### Search over biaxial strain in the (100) plane for a target in-plane stress of MgZnO2 (P-4m2)

At which biaxial strain in the (100) plane does the in-plane stress of MgZnO2 (P-4m2) reach 3.40 GPa, within 0.30 GPa? PBEsol calculations in Quantum ESPRESSO answer this. Calculations are available only at -1.6, -0.8, +0.8 and +1.6 %.

A first calculation at +0.8 % yields 1.68 GPa. The value so far is too low. Since more stretching needs more tensile stress, the next run uses +1.6 %, which gives 3.47 GPa.

This satisfies the tolerance. No more settings are tried. The runs, interpolated, place exactly 3.40 GPa near +1.569 %.